Here we search for the pressure at which the band gap of Mg4CBr4 (I4/mmm) equals 1.56 eV to within 0.02 eV, using r2SCAN in VASP 6.6.1. The workflow supports runs at 0, 1.5, 3 and 6 GPa and at no other settings.

We start at 0 GPa, which gives 1.48 eV.

A first run at the outermost setting gave a value that was too low. The only way to go from there is toward the other end, so we tried 3 GPa next and got 1.65 eV.

A straight line through the last two runs reaches the target at about 1.4 GPa. The nearest available setting is 1.5 GPa, which gives 1.57 eV.

That falls within the tolerance, which finishes the search after three runs.